Which of the 8 crystals that contain mercury has an elastic constant C11 of 72.34 GPa, within 0.80 GPa, is found by calculating candidates in turn with PBE+D3(BJ) in CP2K 2026.2. The following table lists the volume per atom of each candidate, known from earlier calculations.

```
candidate  structure  volume per atom (Å³)
ZnHgS2           R3m                 22.65
Ag2Hg         P6/mmm                 18.76
ZnHgSe2         P3m1                 26.15
BaHgO2          R-3m                 24.73
ZnHgS2        P6_3mc                 22.65
CdHgTeS        P-4m2                 30.26
Cd2HgSeS2       P3m1                 26.88
CdHgS2         P-4m2                 25.72
```

In earlier results for crystals that contain mercury, the volume per atom and the elastic constant C11 mostly move in opposite directions: a larger volume per atom, a lower elastic constant C11. This trend guides the search among the candidates.

First candidate: Cd2HgSeS2, with 78.44 GPa.

Since the value exceeds the target, we move to a larger volume per atom and take CdHgTeS, whose volume per atom is 30.26 Å³. The result is 72.22 GPa.

This crystal meets the target 72.34 GPa within the tolerance, so it is the one sought. The search ends after two runs.